The task is to find the biaxial strain in the (11-20) plane that brings the volume per atom of SiGe3 (P-3m1) to 22.27 Å³, within 0.05 Å³, using Tersoff in LAMMPS. The runs available to us cover -1, 0, +1 and +2 %, and nothing in between.

The first run, at 0 %, gives 21.94 Å³.

With the value too low, and given that stretching a crystal usually gives it more volume, the next setting to try is +1 %. It gives 22.27 Å³.

Here the result is inside the tolerance, and the search is done after two runs.